At which biaxial strain in the (001) plane does Y3AlO6 (Cm) reach a minimum direct gap of 5.74 eV, within 0.01 eV? We determine this by HSE06@PBE calculations with GPAW. Structural relaxation was done beforehand, with PBEsol. In this protocol, the allowed settings are fixed to -2.4, -1.2, 0, +1.2 and +2.4 %. Intermediate settings cannot be run.

We begin with 0 %, which yields 5.63 eV.
The value is below the target. A single run does not show the direction, so we try +1.2 % next and obtain 5.52 eV.
The last two runs, joined by a straight line, point to roughly −1.2 %. At −1.2 %, the nearest setting available, the result is 5.71 eV.
The last step went the right way but not far enough. We go further, to −2.4 %, and obtain 5.76 eV.
Between −2.4 % and −1.2 % there is no further setting to try. Their results bracket the target of 5.74 eV, but neither lies within the tolerance, so the search stops here. We report −2.4 % as the closest, with 5.76 eV, and note that a linear interpolation places the target at about −1.9 %.